The question is which of 11 crystals that contain carbon has a density of 6.820 g/cm³, within 0.400 g/cm³. The density is calculated with PBEsol in the unnamed code, one candidate after the other. Known mean atomic mass of each candidate:

```
candidate,structure,mean atomic mass (u)
Al2W4CN,P-3m1,101.9
YB2C2,P4/mbm,26.9
Ti3VCN3,P4mm,31.1
LaCS,C2/m,61.0
HfTaVC3,Imm2,74.4
Zr3C2,R-3c,59.5
MnCoSeC,Pmn2_1,51.2
Si2GeC,R3m,35.2
Li4HfCO6,C2,26.2
Si5SnC2,Cm,35.4
Ta2WCN2,Pm,97.6
```

Earlier results for crystals that contain carbon show that those with a higher mean atomic mass mostly have a higher density. This guides the choice.

1. The first candidate is YB2C2. Its density comes out as 4.484 g/cm³.
2. The result is below the target. Next is Si5SnC2, whose mean atomic mass is higher, at 35.4 u. It gives 3.911 g/cm³.
3. Against the rule of thumb, Si5SnC2 moved away from the target. Other factors than mean atomic mass matter too. We go on. Being too low, the result leads to Zr3C2, a candidate with a higher mean atomic mass of 59.5 u. Its calculation gives 6.564 g/cm³.

This is the one that was looked for. The search stops after three runs.